**Finding a crystal of the required change in volume per atom among calcium-doped crystals**

This search goes through 17 calcium-doped crystals one at a time, calculating the change in volume per atom with PET-MAD-S 1.6 in UPET 0.3.1, until one reaches 1.02 % within 0.20 %. From earlier work, the distance to the site's neighbours of each candidate is as follows.

```
candidate   crystal structure                      defect  mean distance to neighbours (Å)
BaZn2                    Imma  Ca-doped, cell of 24 atoms                             3.66
BaAlSi                  P-6m2  Ca-doped, cell of 24 atoms                             3.52
SrGe2               CdI2 type  Ca-doped, cell of 27 atoms                             3.12
YSc2InN4               I4/mmm  Ca-doped, cell of 32 atoms                             2.45
LaIn3              Cu3Au type  Ca-doped, cell of 32 atoms                             3.31
Cs2SeBr6                Fm-3m  Ca-doped, cell of 36 atoms                             3.68
LaP                 rock salt  Ca-doped, cell of 32 atoms                             3.03
BaPtSi3                  I4mm  Ca-doped, cell of 25 atoms                             3.30
BaSrBi6                P4/mmm  Ca-doped, cell of 32 atoms                             3.47
LaBC                     I4mm  Ca-doped, cell of 24 atoms                             2.88
LaPd2Sb2               P4/nmm  Ca-doped, cell of 30 atoms                             3.58
NaLiAg2Cl4               Pmm2  Ca-doped, cell of 32 atoms                             2.75
YB6                     Pm-3m  Ca-doped, cell of 28 atoms                             3.00
SrCd                CsCl type  Ca-doped, cell of 32 atoms                             3.41
La2Zn17                  R-3m  Ca-doped, cell of 38 atoms                             3.29
NaHF2                  I4/mcm  Ca-doped, cell of 32 atoms                             2.38
SrGa2                  P6/mmm  Ca-doped, cell of 24 atoms                             3.40
```

Previous results suggest that, for calcium-doped crystals, the change in volume per atom is mostly smaller where the distance to the site's neighbours is larger. Candidates are picked with this in mind. Starting with Ca-doped NaLiAg2Cl4: 2.31 %. As the result is above the target, the next candidate should have a larger distance to the site's neighbours. Ca-doped YB6, at 3.00 Å, comes out at 1.06 %. This crystal meets the target of 1.02 %, so no further candidates need checking.